## Finding the share of Y replaced by Sc at which YPtBi (half-Heusler) reaches a target volume per atom

At which share of Y replaced by Sc does the volume per atom of YPtBi (half-Heusler) reach 22.47 Å³, within 0.10 Å³? This section answers the question with LDA calculations in VASP. Calculations are available only at 0, 25, 50, 75 and 100 %.

The search starts at 25 %, where the result is 23.47 Å³.

This is too high, and a single run does not show which direction lowers it, so a second run is made at 50 %. It gives 22.95 Å³.

From a linear estimate through the last two points, the target lies at about 73 %. The next run therefore uses 75 % and gives 22.41 Å³.

This satisfies the tolerance around the target 22.47 Å³, and the search concludes after three runs.